Screening crystals that contain gallium for a crystal with a given band gap

We screen 14 crystals that contain gallium for a band gap of 0.95 eV, allowing 0.07 eV, with sequential PBEsol+D3 calculations in GPAW 26.7.0. Before computing these values, we optimize the structures with PBEsol. The following table gives the known mean atomic mass of each candidate.

\begin{tabular}{lr}
\hline
candidate & mean atomic mass (u) \\
\hline
Ga5As3P2 (Cm) & 63.53 \\
KGaSe2 (I-42d) & 66.69 \\
Ga2SbAs (R3m) & 84.03 \\
Ga2InP3 (P3m1) & 57.86 \\
AlGa5As3P3 (Cm) & 57.77 \\
AlGa7P8 (P-4m2) & 47.68 \\
AlGaIn2O6 (R3) & 42.23 \\
GaIn3As4 (Cm) & 89.23 \\
GaIn3As3N (Pmm2) & 81.62 \\
Ga4Bi2SbP (I-42m) & 106.20 \\
AlGa5P3N3 (Cm) & 42.55 \\
GaInP2 (I-42d) & 61.62 \\
AlGaHgSe4 (I-4) & 87.60 \\
Al2Ga6SbAs7 (P3m1) & 69.91 \\
\hline
\end{tabular}

The choice of candidates follows a trend seen in earlier results for crystals that contain gallium. In these, a higher mean atomic mass usually comes with a smaller band gap.

1. The search begins with AlGaIn2O6, which yields 2.13 eV.
2. Since the result is too high, the next candidate has a higher mean atomic mass. Al2Ga6SbAs7 (69.91 u) gives 0.00 eV.
3. From a straight line through the two most recent results, the target corresponds to a mean atomic mass of about 57.56 u. The closest remaining crystal is AlGa5As3P3 (57.77 u), with a result of 1.09 eV.
4. A linear estimate from the last two results places the target near a mean atomic mass of 59.33 u. The nearest remaining candidate, Ga2InP3 with 57.86 u, yields 0.98 eV.

With this result inside the tolerance, the search identifies this crystal and concludes after four runs.